For In4Te2SeS (P3m1), the strain along [11-20] under uniaxial stress giving a uniaxial stress of -0.484 GPa within 0.050 GPa is located by calculations with PBE+D3(BJ) in GPAW. Runs can be performed at -1, -0.5, +0.5 and +1 %, and at no other setting.

The first run, at +0.5 %, gives 0.234 GPa. It is known that more stretching needs more tensile stress. As the value was too high, the search moved to -1 %, and the result was -0.489 GPa. This is within the tolerance, and the search was stopped after two runs.